Calculations with PBEsol in CP2K 2026.2 tell us at which biaxial strain in the (0001) plane the in-plane stress of Si3Ge (R3m) equals -6.358 GPa within 0.600 GPa. Only the settings -3, -1.5, +1.5 and +3 % are available for a run, and the search stays within them.

We start at -1.5 % and obtain -3.170 GPa. At this point the value is too high. The next run uses -3 %, because more stretching needs more tensile stress, and it gives -6.643 GPa. This meets the target of -6.358 GPa within the tolerance, after two runs in total. If we interpolate between the runs, we expect exactly -6.358 GPa at about -2.88 %.